### SrSnO3 (cubic perovskite): setting the band gap by changing the strain along [111] under uniaxial stress

For SrSnO3 (cubic perovskite), the strain along [111] under uniaxial stress is changed until the band gap is 3.28 eV, within 0.01 eV. All runs are done with PBE0@PBE in GPAW 26.7.0. All structures come from an earlier relaxation with PBE. Only the values -2, -1, 0, +1 and +2 % can be sampled in the calculations.

We start at +2 %. The result is 3.20 eV.

Run one used the outermost setting, and the value came out too low. The remaining settings are all on one side. The search moved to 0 %. This run gave 3.36 eV.

The last two runs, joined by a straight line, point to about +1.0 %. At +1 %, the nearest available setting, the result is 3.28 eV.

The result is within the tolerance, so the search stops. In total we made three runs.